## A crystal with a target effective hole mass among crystals of three elements

Among 13 crystals of three elements, a crystal with an effective hole mass of 1.773 mₑ is sought, with a tolerance of 0.060 mₑ. Each candidate is calculated in turn, using r2SCAN+rVV10 in the unnamed plane-wave code. For each candidate, the minimum direct gap is available from earlier calculations. The table that follows gives these values.

```
candidate,structure,minimum direct gap (eV)
WMoS4,Pmma,1.7
LuAuO2,P6_3/mmc,2.9
MgGa2Se4,R-3m,0.8
SnPBr,P3m1,1.4
CaZnO2,P-4m2,2.4
WMoO6,P2_1/m,2.7
Sc2GeS4,R3m,1.1
ScInTe3,Cmc2_1,0.8
Zn2HgTe3,P1,0.7
AlBN2,Pmm2,3.3
GeSnS2,P4mm,0.6
Sc2TeSe2,R3m,1.4
ZnPb2F6,I4/mmm,4.7
```

The choice of candidates rests on earlier results for crystals of three elements. In these, the effective hole mass is mostly larger where the minimum direct gap is larger. The first candidate is WMoS4. Its effective hole mass comes out as 0.716 mₑ. A result that is too low calls for a larger minimum direct gap. The candidate AlBN2 has 3.3 eV. It yields 1.774 mₑ. This crystal is therefore the one that was sought.